The pressure that gives BaSeO4 (F-43m) a chosen mean nearest-neighbour distance

At which pressure does BaSeO4 (F-43m) have a mean nearest-neighbour distance of 1.864 Å, to within 0.002 Å? We address this with PBEsol calculations in VASP. The set of possible settings was limited to 0, 2.5, 5, 7.5 and 10 GPa.

Run one is at 0 GPa, with a result of 1.907 Å. The value obtained so far is too high. Since pressure usually brings the atoms closer together, the search moves to 5 GPa. This run gives 1.883 Å. A straight line through the last two runs reaches the target at about 9.0 GPa. The nearest available setting is 10 GPa. It gives 1.864 Å. The result is within the tolerance. No further runs are needed.